This page records a search for the strain along [001] under uniaxial stress at which the uniaxial stress of TaMo3Se3S5 (Pm) comes to 0.437 GPa, with a tolerance of 0.100 GPa. All runs use PBE+D3(BJ) in GPAW. The set of possible runs is fixed: -1.5, -0.75, +0.75 and +1.5 %.

Starting at −0.75 %, the result is −0.529 GPa. So far the result is too low, and we know that more stretching needs more tensile stress. That points to +0.75 % as the next setting. It gives 0.468 GPa. This meets the target of 0.437 GPa within the tolerance, so no further runs are needed.